# Which of the crystals of space group Amm2 has the wanted density

We look for a crystal among 10 crystals of space group Amm2 with a density of 2.62 g/cm³, to within 0.30 g/cm³. Each candidate is calculated separately, using PBE in the unnamed code. To guide the choice, here is the mean atomic mass of every candidate, known before the search.

```
candidate  mean atomic mass (u)
LuC                          93
Mg6CuC                       28
AlH5                          5
RbPd4N3                      69
RbTl2N                      127
FePt                        125
BaMg6Cd                      49
Ag9Ru7                      105
TiSi                         38
In4BiSb3                    129
```

For crystals of space group Amm2, earlier results suggest that the density is mostly higher when the mean atomic mass is higher. The choice of candidates follows this trend.

1. Our first calculation, for In4BiSb3, gives a density of 5.73 g/cm³.
2. The result is above the target. We move to a crystal with a lower mean atomic mass, LuC at 93 u, and obtain 10.08 g/cm³.
3. Against the rule of thumb, LuC takes us further from the target. Clearly other factors matter besides the mean atomic mass, so the search continues. Since the value is too high, we pick AlH5, whose mean atomic mass is lower at 5 u. The calculation gives 0.96 g/cm³.
4. Drawing a straight line through the last two results, we expect the target near a mean atomic mass of 21 u. The closest remaining candidate is Mg6CuC at 28 u, which gives 2.54 g/cm³.

That settles it after four runs: this crystal is the one we were looking for.